## The biaxial strain in the (0001) plane required for a given minimum direct gap of SiSn (P6_3mc)

Calculations with PBEsol in VASP are used to find the biaxial strain in the (0001) plane at which the minimum direct gap of SiSn (P6_3mc) comes to 0.46 eV, allowing a deviation of 0.01 eV. It should be understood that results can be obtained solely at -1.5, -1, -0.5 and 0 %.

Starting at −0.5 %, one obtains 0.39 eV. As the result is too low and its dependence on the setting is not yet known, a second run is carried out at 0 %. The value obtained is 0.32 eV. According to a straight line through the last two points, the target lies at about −1.00 %. Of the available settings, −1 % is nearest. It yields 0.46 eV. The deviation from the target is within the tolerance, and the search ends here.